To answer at which pressure the density of Li6Br3N (Fm-3m) reaches 3.4 g/cm³ within 0.1 g/cm³, runs with PBEsol in Quantum ESPRESSO 7.5 are carried out. Only the settings 0, 4, 8, 12 and 16 GPa were available for the runs.

Starting at 0 GPa, the calculation gives 2.8 g/cm³.
It is known that pressure raises the density. With the present value too low, the next run therefore uses 8 GPa, which yields 3.4 g/cm³.
Since this result is close enough to the target of 3.4 g/cm³, the search ends.